**Hunting through sheets that contain platinum for a target band gap**

I had 14 sheets that contain platinum and wanted one with a band gap of 1.414 eV, give or take 0.050 eV. Using PBE+D3(BJ) in VASP 6.6.1, I calculated the band gap for one candidate after another.

I started from earlier calculations, which provide the mean nearest-neighbour distance of every candidate, as listed below.

```
candidate,form,mean nearest-neighbour distance (Å)
TiPt2Se4S2,single layer,2.44
ZrPtSn2Se8,single layer,2.61
Pt4SnSe10,2 layers,2.53
HfPt2Se5S,single layer,2.51
Pt2TeSe2S,2 layers,2.53
PdPtS4,single layer,2.39
HfPt3Se5S3,single layer,2.47
HfPtSe2S2,single layer,2.48
PtSiTeSe2S,single layer,2.43
Pt4TeSe4S3,single layer,2.46
Pt3Te2Se4,"parallel, Se over Te",2.58
HfPtSe3S,4 layers,2.51
PtO2,3 layers,2.05
HfPtSe4,2 layers,2.57
```

For sheets that contain platinum, earlier results show a clear tendency: a larger mean nearest-neighbour distance mostly comes with a smaller band gap. I let this guide the choice.

The first candidate is HfPtSe3S, and its band gap comes out as 0.331 eV. That is too low, so next comes a crystal with a smaller mean nearest-neighbour distance: PtO2, with 2.05 Å. It gives 1.435 eV. With this, the search is over: this crystal is the one I was after.